The share of N replaced by B at which the lattice parameter b of TaNb3N4 (Fmm2) reaches 6.04 Å, within 0.01 Å, is determined from MACE-MPA-0 calculations performed with MACE. Only the settings 0, 8.33, 12.5 and 25 % were accessible to the calculations.

At 0 %, a value of 5.93 Å is obtained. The value from the first run at an extreme setting was found to be too low, which left settings on one side only. 12.5 % was taken next and gave 5.98 Å. A linear estimate from the last two runs places the target near 27.5 %, so the closest available setting, 25 %, is used next and yields 6.04 Å. The target of 6.04 Å is thus met within the tolerance, and no further runs were required.